We look for a crystal with a formation energy of -1.763 eV/atom, within 0.070 eV/atom, among 9 crystals of space group Imm2. Each candidate is calculated separately with PBEsol, using Quantum ESPRESSO. For all candidates, the mean atomic mass is known in advance, as shown below.

```
candidate    mean atomic mass (u)
TiNb2CN2                     45.6
HfNb3N4                      64.2
CsTlP2S6                     59.2
HfTi4CN4                     43.8
K2TiBr2Cl4                   47.5
Ag2Au6Sn                    168.5
Hg7Se6S                     136.4
Hf2TiSiO8                    46.7
Ga2In3As2N3                  67.6
```

Previous work on crystals of space group Imm2 indicates that a higher mean atomic mass usually accompanies a higher formation energy. This relation helps decide which candidate to try next. For Hf2TiSiO8, the first candidate, the result is -3.202 eV/atom. As the result falls short of the target, we turn to a crystal with a higher mean atomic mass, namely Hg7Se6S (136.4 u), which yields -0.188 eV/atom. The value is above the target. The next candidate therefore has a lower mean atomic mass: Ga2In3As2N3, at 67.6 u, gives -0.032 eV/atom. The calculation for Ga2In3As2N3 did not follow the rule of thumb, as its result lies further from the target. The mean atomic mass is thus only a rough guide, and the search proceeds. To bring the value down toward the target, we move to a lower mean atomic mass with K2TiBr2Cl4, whose mean atomic mass is 47.5 u. Its result is -1.778 eV/atom. This is the crystal the search was looking for, so no further candidates need to be checked.